At which biaxial strain in the (001) plane does the mean nearest-neighbour distance of Ga2AsP (Pmn2_1) come to 2.3968 Å, within 0.0010 Å? We answer this with calculations using PBE+D3(BJ) in GPAW. The setup permits runs at -1, 0, +1 and +2 %. No intermediate or further settings enter the calculation.

The first run, at -1 %, gives 2.3894 Å.

The current value is too low. Since stretching a crystal usually moves its atoms apart, the search moves to +1 %, which gives 2.4051 Å.

A straight line through the last two runs reaches the target at about -0.1 %. The nearest available setting is 0 %, and it gives 2.3972 Å.

This lies within the tolerance, and the search ends after three runs.